This entry seeks a crystal with a maximum zone-centre phonon frequency without LO shift of 292.7 cm⁻¹, within 10.0 cm⁻¹, among 14 crystals of two elements. Each candidate is calculated in turn with optPBE-vdW, using VASP. The following table gives, for each candidate, the mean nearest-neighbour distance as found in earlier calculations.

\begin{tabular}{lrr}
\hline
candidate & structure & mean nearest-neighbour distance (Å) \\
\hline
SnS2 & Fd-3m & 2.6131 \\
PbS2 & Fd-3m & 2.7284 \\
HgF & I4/mmm & 2.1960 \\
MoSe2 & R3m & 2.5590 \\
NiSi2 & fluorite & 2.3716 \\
NbW & Fd-3m & 2.8075 \\
Ge3C & P-4m2 & 2.2001 \\
Al3Ni2 & P-3m1 & 2.4531 \\
FeNi & P4/mmm & 2.5201 \\
Al3Pd2 & P-3m1 & 2.5528 \\
BN & wurtzite & 1.5713 \\
AlS & P6\_3/mmc & 2.3334 \\
NbSe2 & R3m & 2.6284 \\
MnIn2 & P4/mmm & 2.7793 \\
\hline
\end{tabular}

The choice is guided by earlier results for crystals of two elements, in which a larger mean nearest-neighbour distance is mostly accompanied by a lower maximum zone-centre phonon frequency without LO shift.

AlS is taken first. Its maximum zone-centre phonon frequency without LO shift is 486.3 cm⁻¹. The result exceeds the target. The next candidate is therefore SnS2, whose mean nearest-neighbour distance is larger at 2.6131 Å, and it yields 301.7 cm⁻¹. This crystal meets the target within the tolerance and is the one sought, found after two runs.